Here are 13 crystals of space group C2/c. We want one whose longitudinal speed of sound comes to 6.97 km/s, within 0.10 km/s. Candidates are calculated one after another with PBEsol in the unnamed plane-wave code. Each candidate comes with a known mean atomic mass:

```json
[
  {"candidate": "Sr3Si2Sb4", "mean atomic mass (u)": 90},
  {"candidate": "LaNbO4", "mean atomic mass (u)": 49},
  {"candidate": "YNbO4", "mean atomic mass (u)": 41},
  {"candidate": "Rb2KF3", "mean atomic mass (u)": 45},
  {"candidate": "Co5B2", "mean atomic mass (u)": 45},
  {"candidate": "Sc2GeO5", "mean atomic mass (u)": 30},
  {"candidate": "Ca2In2O5", "mean atomic mass (u)": 43},
  {"candidate": "NaMgBO3", "mean atomic mass (u)": 18},
  {"candidate": "Mn5B2", "mean atomic mass (u)": 42},
  {"candidate": "NaLiNb2O6", "mean atomic mass (u)": 31},
  {"candidate": "AlInSe2", "mean atomic mass (u)": 75},
  {"candidate": "TiO2", "mean atomic mass (u)": 27},
  {"candidate": "Sn3TeSe2", "mean atomic mass (u)": 107}
]
```

Earlier results for crystals of space group C2/c show a pattern. Those with a higher mean atomic mass mostly have a lower longitudinal speed of sound. That helps steer the search. The search opens with Rb2KF3. Its longitudinal speed of sound is 3.78 km/s. The result falls short. We turn to a crystal with a lower mean atomic mass: NaMgBO3, at 18 u. Its result is 7.01 km/s. That makes this crystal the answer. It took two runs to find it.